For TiO2 (P4_2/mnm), the question was which strain along [100] under uniaxial stress would bring the mean nearest-neighbour distance to 1.9476 Å, within 0.0010 Å. Runs with rigid-ion Morse in LAMMPS 22 Jul 2025 were made to settle it. Only -1, 0, +1 and +2 % were open to calculation, so the answer had to be chosen from among these values.

At +2 %, the first calculation gave 1.9688 Å. Given a value that was too high, and given that stretching a crystal usually moves its atoms apart, the search moved to +1 %. The calculation returned 1.9650 Å. The last step went the right way but not far enough, so the next run was made further on, at -1 %. It gave 1.9482 Å. The value was within the tolerance of the target, which ended the search.